This section finds the biaxial strain in the (001) plane at which the in-plane stress of KFeSe2 (C2/c) comes to 0.259 GPa, within 0.060 GPa, using calculations with r2SCAN in VASP. Calculations are available only at -1.5, -0.75, +0.75 and +1.5 %.

A first run at +1.5 % yields 0.499 GPa. The value found up to this point is too high. More stretching needs more tensile stress, so the search moves to -0.75 %, where the result is -0.284 GPa. A linear estimate from the two latest runs gives about +0.81 %. Running at +0.75 %, the closest available setting, yields 0.265 GPa. The result is within the tolerance, and with that the search is complete after three runs.